## Searching crystals that contain indium for the desired estimated Vickers hardness

Which of 14 crystals that contain indium has an estimated Vickers hardness of 4.11 GPa, within 0.10 GPa? The candidates were calculated one at a time with PET-OMat-S in UPET 0.3.1 to answer this. Previous calculations supply the mean nearest-neighbour distance for all candidates, listed in the table that follows.

```json
[
  {"candidate": "AlIn6Sb2As5", "structure": "Cm", "mean nearest-neighbour distance (Å)": 2.655},
  {"candidate": "In5Sb2AsP2", "structure": "Cm", "mean nearest-neighbour distance (Å)": 2.658},
  {"candidate": "AlGaIn2SbAs3", "structure": "Pmm2", "mean nearest-neighbour distance (Å)": 2.579},
  {"candidate": "GaIn2AsN2", "structure": "P3m1", "mean nearest-neighbour distance (Å)": 2.231},
  {"candidate": "Al2GaInSb4", "structure": "I-42m", "mean nearest-neighbour distance (Å)": 2.716},
  {"candidate": "AlIn4Sb5", "structure": "R3m", "mean nearest-neighbour distance (Å)": 2.816},
  {"candidate": "InBAsP", "structure": "Ima2", "mean nearest-neighbour distance (Å)": 2.212},
  {"candidate": "GaIn3As2N2", "structure": "Fmm2", "mean nearest-neighbour distance (Å)": 2.231},
  {"candidate": "AlGa2In2P5", "structure": "Cm", "mean nearest-neighbour distance (Å)": 2.415},
  {"candidate": "Ga2InAs3", "structure": "Imm2", "mean nearest-neighbour distance (Å)": 2.519},
  {"candidate": "GaIn2AsP2", "structure": "Cc", "mean nearest-neighbour distance (Å)": 2.473},
  {"candidate": "In5As4P", "structure": "R3m", "mean nearest-neighbour distance (Å)": 2.649},
  {"candidate": "Ga2In3As2P3", "structure": "R3m", "mean nearest-neighbour distance (Å)": 2.488},
  {"candidate": "In6Sb5As", "structure": "Cm", "mean nearest-neighbour distance (Å)": 2.810}
]
```

The choice of candidates was guided by a trend seen earlier for crystals that contain indium: where the mean nearest-neighbour distance is larger, the estimated Vickers hardness is mostly lower.

The first calculation, for In6Sb5As, gives an estimated Vickers hardness of 2.76 GPa. To raise the value, the search moves to a smaller mean nearest-neighbour distance and takes AlGaIn2SbAs3 (2.579 Å), which gives 4.28 GPa. Drawing a straight line through the last two points gives a mean nearest-neighbour distance of roughly 2.605 Å for the target, and the nearest remaining candidate, In5As4P (2.649 Å), yields 4.05 GPa. The value is close enough to 4.11 GPa to identify this crystal as the one sought, after three runs.